Search for a target net spin moment per atom among crystals of space group P6_3/mmc

Which of 9 crystals of space group P6_3/mmc has a net spin moment per atom of 2.6 μB, to within 0.1 μB? The net spin moment per atom is obtained candidate by candidate from HISS calculations in the unnamed code. Before these calculations, the structures had been relaxed using PBEsol. Each candidate's density of states near the Fermi level has been determined in earlier calculations. The values are as follows.

| candidate | DOS within 0.2 eV of the Fermi level (states/eV per atom) |
|---|---|
| MnPtGe | 0.24 |
| MnNiSi | 0.20 |
| Co3Mo | 0.36 |
| Mn3Si | 0.33 |
| Fe3Sn | 0.27 |
| Mn3Ge | 0.35 |
| Mn3Sn | 0.39 |
| MnNiGe | 0.22 |
| MnNiSn | 0.22 |

Among crystals of space group P6_3/mmc, a higher density of states near the Fermi level has in earlier results mostly gone together with a larger net spin moment per atom, and the selection follows this relation.

Calculated first, MnNiSi has a net spin moment per atom of 1.3 μB. Since the result is too low, Mn3Ge is chosen next for its higher density of states near the Fermi level (0.35 states/eV per atom). Its calculation yields 2.6 μB. This crystal thus meets the target of 2.6 μB within the tolerance and ends the search after two runs.